GaAs (zinc blende): pressure required for a given mean nearest-neighbour distance

Calculations with PBE+D3 in CP2K were used to find at which pressure the mean nearest-neighbour distance of GaAs (zinc blende) came to 2.41 Å, within 0.01 Å. Only the settings 0, 1.5, 3 and 6 GPa were open to calculation.

The run at 0 GPa came first and gave 2.47 Å. The value so far was too high. Since pressure usually brings the atoms closer together, the next run used 3 GPa, which gave 2.44 Å. A linear estimate from the last two runs gave about 6.0 GPa, and the calculation was therefore made at 6 GPa, the nearest setting, yielding 2.41 Å. This met the tolerance, and the search stopped after three runs.